We search for the biaxial strain in the (100) plane at which the volume per atom of In4As3P (Cmm2) equals 27.95 Å³ within 0.05 Å³, using GFN1-xTB in tblite. Runs can only be done at 0, +1.2, +2.4 and +3.6 %. Nothing in between is available.

At 0 %, the first calculation yields 27.67 Å³.

The value so far is too low. Since stretching a crystal usually gives it more volume, the next run moves to +2.4 %, which gives 28.33 Å³.

Joining the last two results by a straight line gives about +1.0 % for the target. At +1.2 %, the nearest setting, the result is 27.98 Å³.

This meets the tolerance, which ends the search after three runs.